Tuning CdCu2SiTe4 (I-42m) to a wanted band gap by varying the pressure

We want the pressure at which CdCu2SiTe4 (I-42m) has a band gap of 0.563 eV, give or take 0.010 eV. The runs below use PBEsol in SIESTA. For this one, runs can be done at 0, 2, 4 and 8 GPa and nowhere in between.

I started at 0 GPa, which gives 0.340 eV. Too low on the first try, and that try was already at one end of the range. So the remaining candidates all lie on one side, and the next run uses 4 GPa, giving 0.531 eV. The last step helped but fell short, so the next run goes further, to 8 GPa. The result is 0.603 eV. No setting hits the target. The neighbouring settings 4 GPa and 8 GPa give results on either side of 0.563 eV, but neither is within the tolerance. The closer one is 4 GPa, with 0.531 eV. A straight line between the two results reaches 0.563 eV at about 5.8 GPa.